For AlGa3As2N2 (P3m1), the pressure is sought at which its lattice parameter c comes to 11.8221 Å, within 0.0100 Å, by means of PET-MAD-S 1.6 calculations performed with UPET. Calculations are available only at 0, 2.5, 5, 7.5 and 10 GPa, so the answer can be given only in terms of these settings.

Starting at 0 GPa, the first run returns 11.9973 Å. It is established that pressure usually shortens the lattice parameters. As the value found up to this point is too high, the search continued at 5 GPa, where the calculation gave 11.8759 Å.

The last two runs, joined by a straight line, suggest that the target lies at about 7.2 GPa. The next run therefore uses 7.5 GPa, the nearest setting available, and gives 11.8250 Å. No further calculation is required, as this result already lies within the tolerance.